The question addressed here is at which share of Si replaced by Ge the longitudinal speed of sound of Si (diamond) equals 6.82 km/s to within 0.20 km/s. Calculations with PBEsol in the unnamed plane-wave code are used to answer it. The available runs are restricted to the settings 0, 25, 50 and 75 %.

Starting at 25 %, the calculation returns 7.26 km/s.

As the value is too high and its dependence on the setting is not yet known, the next run is placed at 75 %. It gives 5.60 km/s.

Drawing a straight line through the two most recent results gives about 38 % for the target. The run at 50 %, the nearest available setting, gives 6.33 km/s.

No setting meets the tolerance. The target of 6.82 km/s lies between the results for the neighbouring settings 25 % and 50 %, but neither is close enough. The nearer of the two is 25 %, with 7.26 km/s. Linear interpolation between the two results reaches the target at about 37 %.

Listed in chronological order, the runs were as follows.

\begin{tabular}{lr}
\hline
share replaced (\%) & longitudinal speed of sound (km/s) \\
\hline
25 & 7.26 \\
75 & 5.60 \\
50 & 6.33 \\
\hline
\end{tabular}